We have 11 point defects in crystals that contain silicon. We want one with a maximum gap near the Fermi level of 2.1 eV, give or take 0.1 eV. Each candidate is calculated separately with r2SCAN+rVV10 in the unnamed code.

Here is a table of the distance to the site's neighbours for all candidates. The values come from earlier calculations.

| candidate | crystal structure | defect | mean distance to neighbours (Å) |
|---|---|---|---|
| Cd2Si2As3P | C2 | S-doped, cell of 32 atoms | 2.4998 |
| HfSiC2 | P3m1 | Ga-doped, cell of 72 atoms | 2.1095 |
| Si2N2O | Cmc2_1 | Au-doped, cell of 40 atoms | 2.0463 |
| Si5GeN8 | Pm | C-doped, cell of 42 atoms | 1.8222 |
| Si3Ge11 | Cm | In-doped, cell of 28 atoms | 2.5827 |
| CdSiP2 | I-42d | Ge-doped, cell of 40 atoms | 2.5771 |
| CdSiN2 | Pna2_1 | C-doped, cell of 32 atoms | 1.8364 |
| ZnGa2SiAs4 | I-42m | In-doped, cell of 40 atoms | 2.5903 |
| SiO2 | I-42d | Bi-doped, cell of 48 atoms | 2.0965 |
| Ag2HgSiSe2S2 | C2 | Cl-doped, cell of 32 atoms | 2.1163 |
| ZnSiN2 | Pna2_1 | Sb-doped, cell of 32 atoms | 2.0506 |

Earlier results for point defects in crystals that contain silicon show a trend. Those with a larger distance to the site's neighbours mostly have a smaller maximum gap near the Fermi level. We use this to guide our choice. Our first choice is C-doped Si5GeN8. For it we obtain 2.9 eV. This result is too high. So we pick a crystal with a larger distance to the site's neighbours. We choose Au-doped Si2N2O, whose distance to the site's neighbours is 2.0463 Å. It gives 3.5 eV. With Au-doped Si2N2O, we got further from the target. The rule of thumb did not work here. Other things besides the distance to the site's neighbours matter. The search goes on. To bring the value down toward the target, Ge-doped CdSiP2 was taken next for its larger distance to the site's neighbours of 2.5771 Å. The result was 0.8 eV. This result is too low. So we pick a crystal with a smaller distance to the site's neighbours. We choose Cl-doped Ag2HgSiSe2S2, whose distance to the site's neighbours is 2.1163 Å. It gives 0.6 eV. The result for Cl-doped Ag2HgSiSe2S2 is a surprise. It lies further from the target, although the distance to the site's neighbours suggested otherwise. The distance to the site's neighbours is not the only factor. The search continues. As the result falls short of the target, we turn to a crystal with a smaller distance to the site's neighbours, namely Sb-doped ZnSiN2 (2.0506 Å), which yields 2.1 eV. Here we have found the crystal we were looking for. No more candidates need checking.